Among 10 films that contain rhodium, a crystal with a net spin moment per atom of 1.33 μB, within 0.05 μB, was sought. Candidates were calculated one after another using PBE in the unnamed plane-wave code. For each candidate, mean nearest-neighbour distance was available from earlier calculations and is shown here.

```
candidate	crystal structure	film	mean nearest-neighbour distance (Å)
Co3Ag2Rh(11-20)	–	8 Å, Rh at the surface	2.50
CoRh(11-20)	WC type	8.0 Å	2.48
Co4NiRh2(100)	Imm2	3.9 Å	2.39
NiPdRh(0001)	–	14 Å, Ni at the surface	2.61
CuPdRh(0001)	–	14 Å, Cu at the surface	2.65
Al2CoRh(110)	P4/mmm	6.2 Å	2.49
Co4Ni2Rh(11-20)	R3m	6.4 Å	2.40
PdPtRh(0001)	–	14 Å, Pt at the surface	2.74
Co2Pt3Rh(101)	P4/mmm	5.3 Å	2.48
Co2Rh3Ir(100)	–	13 Å, Co at the surface	2.60
```

In earlier results for films that contain rhodium, a smaller net spin moment per atom was mostly found where the mean nearest-neighbour distance was larger. This trend guided the search. The search began with Co2Pt3Rh(101), whose net spin moment per atom came out as 0.92 μB. The value was too low. The search moved to a smaller mean nearest-neighbour distance with Co4NiRh2(100) (2.39 Å), which gave 1.45 μB. A straight line through the last two results put the target at a mean nearest-neighbour distance of about 2.41 Å. Of the remaining candidates, Co4Ni2Rh(11-20) came nearest, with 2.40 Å, and it gave 1.32 μB. This crystal met the tolerance, and the search ended with it. In total, three runs were made.